In this section, the pressure was sought at which the lattice parameter b of ReW2MoTe8 (Pm) reached 3.412 Å to within 0.003 Å. The runs were made with PBE+D3(BJ) in VASP. Calculations could be performed at 0, 2, 4 and 6 GPa, and at these settings alone.

The search began at 0 GPa, where the value came out at 3.451 Å.

The value obtained so far was too high. Since pressure usually shortens the lattice parameters, the next run used 4 GPa, which gave 3.413 Å. This result met the target of 3.412 Å within the tolerance, which ended the search after two runs.